Here we search for the pressure that gives InAu (Cmmm) a change in volume per atom of -4.106 %, within 0.200 %, using PBE in VASP. The choice is limited to 1.5, 3, 4.5 and 6 GPa, the only settings at which runs can be made.

A first run at 4.5 GPa gives -7.438 %.

The result lies below the target. A second run at 3 GPa shows which way to go: it gives -5.919 %.

From the last two runs, a linear estimate puts the target at about 1.2 GPa. At 1.5 GPa, the nearest available setting, the result is -4.226 %.

This is within the tolerance, so the search stops here.

The following table summarises each run in the order of calculation.

| pressure (GPa) | change in volume (%) |
|---|---|
| 4.5 | -7.438 |
| 3 | -5.919 |
| 1.5 | -4.226 |